We looked among 11 films that contain silicon for one whose ionisation energy came to 5.02 eV, within 0.10 eV, calculating one candidate after another with PW91 in GPAW. Before these calculations, the crystal structures had been relaxed with PBEsol. Previous calculations supplied the starting point, namely the band gap of each candidate, listed here.

| candidate | crystal structure | film | band gap (eV) |
|---|---|---|---|
| Si3N4(0001) | P6_3/m | 5.8 Å | 2.366 |
| Si3GeSn2(010) | Imm2 | 8.3 Å, H-capped | 0.771 |
| Si3Ge2Sn(010) | Imm2 | 8.1 Å, H-capped | 0.890 |
| SnSiO4(010) | Cmmm | 6.4 Å | 1.617 |
| Si2GeC(100) | Pmn2_1 | 10.2 Å | 0.312 |
| SiO2(0001) | P3_221 | 7.3 Å | 3.811 |
| Si7C(010) | Cm | 3.6 Å | 0.721 |
| Si5Sn(010) | Imm2 | 17.8 Å, H-capped | 0.522 |
| TiSiC2(11-20) | P3m1 | 6.5 Å | 0.847 |
| Zn2Si2Sb2AsP(11-20) | – | 8 Å, P at the surface | 0.393 |
| Si2Te3O10(001) | – | 9 Å, Si at the surface | 3.337 |

Earlier results for films that contain silicon showed that those with a larger band gap mostly had a higher ionisation energy, and this guided the choice. The first candidate was Si2Te3O10(001), with an ionisation energy of 6.45 eV. Since the value was above the target, Si3N4(0001) was tried next, with a smaller band gap of 2.366 eV. The result was 6.23 eV. The value was too high, pointing to a smaller band gap. The next candidate, SnSiO4(010) with 1.617 eV, gave 7.43 eV. SnSiO4(010) went against the rule of thumb and moved the result away from the target. Other factors besides the band gap were at work, and the search continued. Since the value was above the target, Si2GeC(100) was tried next, with a smaller band gap of 0.312 eV. The result was 4.90 eV. According to a linear estimate, the target corresponded to a band gap of about 0.374 eV. The best match left was Zn2Si2Sb2AsP(11-20), at 0.393 eV, giving 4.99 eV. The match was close enough to 5.02 eV, and the search among the crystals ended with this one.